The pressure is sought at which WSi2 (I4/mmm) has a basal-plane thermal expansion coefficient at 300 K of 6.34 ×10⁻⁶/K, within 0.05 ×10⁻⁶/K, using calculations with PET-OMAD-S in UPET 0.3.1. No settings other than 0, 2.5, 5 and 10 GPa were accessible to the calculations.

The initial run at 0 GPa yields 6.94 ×10⁻⁶/K.
The value from the first run, made at an extreme setting, exceeds the target. With the search thus confined to one side, 5 GPa follows and gives 6.37 ×10⁻⁶/K.
This is close enough to the target, and two runs suffice.